Finding the biaxial strain in the (001) plane that gives TaWCN (Pmm2) a prescribed mean nearest-neighbour distance

At what biaxial strain in the (001) plane does the mean nearest-neighbour distance of TaWCN (Pmm2) come to 2.188 Å? A result within 0.002 Å is accepted, and each run is made with MACE-MPA-0 in MACE. It is assumed that runs are possible at -2, -1, 0, +1 and +2 % and at no other settings.

A starting value of 2.197 Å is obtained at 0 %. The next setting is fixed by the observation that stretching a crystal usually moves its atoms apart. As the present value is too high, the run is made at -1 %. It gives 2.188 Å. This is within the tolerance, and the search is ended.